We want the biaxial strain in the (0001) plane that brings the density of Ca2BrN (R-3m) to 3.544 g/cm³, allowing 0.008 g/cm³ either way. Calculations with rev-vdW-DF2 in VASP settle this. Calculations are only available at the following settings: 0, +0.75, +1.5 and +2.25 %.

The starting point is 0 %, with a result of 3.599 g/cm³. With the value too high at this point, the physics helps: stretching a crystal usually lowers its density. Following that, the next setting is +1.5 %, which gave 3.521 g/cm³. From a straight line through the two latest points, the target should lie near +1.06 %. At +0.75 %, the nearest available setting, we get 3.559 g/cm³. Between +0.75 % and +1.5 % the result crosses the target of 3.544 g/cm³, but there is no setting between them to try, and neither result is within the tolerance. The best we have is +0.75 %, at 3.559 g/cm³. A linear estimate puts the crossing near +1.05 %.

For reference, here are all the runs described above, in the order we made them.

```
strain (%)  density (g/cm³)
0                     3.599
1.5                   3.521
0.75                  3.559
```